**Transverse strain of La2Al4Cu3Ag3 (Amm2) as a function of strain along [010] under uniaxial stress**

For La2Al4Cu3Ag3 (Amm2), the strain along [010] under uniaxial stress is sought at which the transverse strain equals -0.19 % to within 0.04 %. Each run uses PET-OMAD-S in UPET. The available settings are limited to -1.6, -0.8, +0.8 and +1.6 %.

At -1.6 %, the first run yields 0.47 %. The value so far is too high. Since a crystal that is stretched in one direction usually shrinks across it, the next setting is -0.8 %, which gives 0.24 %. The last two runs, joined by a straight line, point to about +0.70 %. At +0.8 %, the nearest available setting, the result is -0.21 %. With this result inside the tolerance, the search is complete after three runs.